Tuning the volume per atom of YCo3 (R-3m) by biaxial strain in the (0001) plane

The biaxial strain in the (0001) plane that brings the volume per atom of YCo3 (R-3m) to 13.653 Å³ ± 0.020 Å³ is sought, using PBEsol in VASP. Calculations can be set up at -2.4, -1.6, -0.8 and 0 % and at no other settings.

The first run, at 0 %, gives 13.778 Å³. The value is too high. Since stretching a crystal usually gives it more volume, the next run uses -1.6 %, which gives 13.538 Å³.

A straight-line estimate gives about -0.83 %. The nearest setting, -0.8 %, yields 13.659 Å³. This is close enough to 13.653 Å³. The search is complete.